Among 8 crystals of space group Pmm2, one with a density of 3.7 g/cm³ (tolerance 0.2 g/cm³) is sought. Each candidate is calculated in turn with LDA+U in SIESTA 5.4.2.

Each candidate's mean atomic mass is known beforehand and given below.

```
candidate   mean atomic mass (u)
ZrTiSnPbO6                    56
CaHf2PbO6                     70
VCrCl2O2                      34
ZrTiPb2O6                     65
TiNiBr2O2                     50
Ti2BrN2F                      37
WMoO6                         47
CrAlCl2O2                     30
```

In earlier results for crystals of space group Pmm2, mean atomic masses and densities mostly rise together, a higher mean atomic mass going with a higher density. This guides the choice.

For ZrTiSnPbO6, tried first, the density comes out at 7.1 g/cm³. Too high, hence CrAlCl2O2, with mean atomic mass 30 u, which is lower. It gives 3.4 g/cm³. The last two results, joined by a straight line, point to a mean atomic mass near 32 u. VCrCl2O2, at 34 u, comes nearest and gives 3.7 g/cm³. The result meets 3.7 g/cm³ within the tolerance, and this crystal is the one looked for.